# Determination of the biaxial strain in the (001) plane at which SiC (zinc blende) attains a target density

We searched for the biaxial strain in the (001) plane that brought the density of SiC (zinc blende) to 3.34 g/cm³, within 0.01 g/cm³, using EDIP calculations performed with LAMMPS 22 Jul 2025. The grid of settings comprised -3, -2, -1 and 0 % only.

The initial setting was -2 %, giving 3.30 g/cm³. The run so far had given a value that was too low. The next setting, -3 %, was taken on the side indicated because stretching a crystal usually lowers its density. It yielded 3.34 g/cm³. This lay close enough to the target of 3.34 g/cm³, and the search stopped after two runs.